We look for a crystal among 9 crystals of space group R-3 with a bulk modulus of 92.27 GPa. A result within 8.00 GPa counts. Each candidate is calculated on its own with EAM in LAMMPS 22 Jul 2025.

The following table gives the mean nearest-neighbour distance of every candidate, taken from earlier calculations.

```
candidate  mean nearest-neighbour distance (Å)
Al6Ag                                   2.8488
ZrTiTa12                                2.8343
Ta3Ni4                                  2.4817
TaAl10Cu                                2.8211
W6Mo                                    2.7353
TiTa6                                   2.8355
WMo6                                    2.7274
TaW6                                    2.7293
Ag6Au                                   2.8589
```

Among crystals of space group R-3, a larger mean nearest-neighbour distance mostly goes with a lower bulk modulus. This is known from earlier results. It guided my choice.

First we calculate ZrTiTa12. It gives 177.38 GPa.

The result is above the target. The next candidate should have a larger mean nearest-neighbour distance. We choose Al6Ag, at 2.8488 Å. It gives 89.05 GPa.

This is within the tolerance of the target. So this is the crystal we were looking for.